The aim is to find which of 11 crystals that contain beryllium has a Young's modulus of 41.0 GPa, to within 10.0 GPa. The Young's modulus is calculated for one candidate at a time with PET-OMAD-S in UPET.

Previously calculated values of the volume per atom are as follows for each candidate.

```
candidate           volume per atom (Å³)
LiBeAs (P4/nmm)                   14.103
Zn3Be2Te3Se2 (R3m)                23.428
BeCd2Te2Se (P3m1)                 28.181
BeRh (CsCl type)                  10.417
BePd2 (I4/mmm)                    12.139
Be5Pt (F-43m)                      8.748
MgBe9Ga2 (P-62m)                  10.987
BeHg3SeS3 (R3m)                   23.067
BeO (wurtzite)                     6.877
Be3Cu (C2/m)                       8.642
ZnBeTeSe (Ima2)                   22.206
```

Earlier results for crystals that contain beryllium show that those with a larger volume per atom mostly have a lower Young's modulus, which guides the choice of candidate. First, Be3Cu is calculated: 193.4 GPa. Since this lies above the target, the next candidate is ZnBeTeSe, with a larger volume per atom of 22.206 Å³. It gives 82.7 GPa. Drawing a straight line through the two latest results gives a volume per atom of about 27.315 Å³. BeCd2Te2Se, with 28.181 Å³, is the nearest of those remaining and gives 36.2 GPa. This is the crystal that matches 41.0 GPa, so the search finishes here.